Screening of crystals of space group R32 for a target Young's modulus

Calculations with PET-OMat-S in UPET 0.3.1 were performed for one candidate at a time, to identify which of 10 crystals of space group R32 has a Young's modulus of 300 GPa within 7 GPa.

The volume per atom of each candidate, taken from earlier calculations, is listed below.

```
candidate	volume per atom (Å³)
Ag2Au3Bi	19.929
Fe3Au3O8	12.964
CrCoO3	9.427
Cr3Mo3Sn2	15.342
InAu6Bi5	25.858
Au5Sb	19.170
SiO2	16.399
Ti3Ta3Al2	17.134
Al5Mo	15.424
Pd6Te5Se	21.500
```

Within crystals of space group R32, earlier results link a larger volume per atom to a lower Young's modulus in most cases. The candidates were chosen on this basis.

First, Fe3Au3O8 was calculated. The result is 69 GPa.

The result is too low. The next candidate, CrCoO3, has a smaller volume per atom (9.427 Å³) and gives 296 GPa.

This crystal is the one sought, and the search ends after two runs.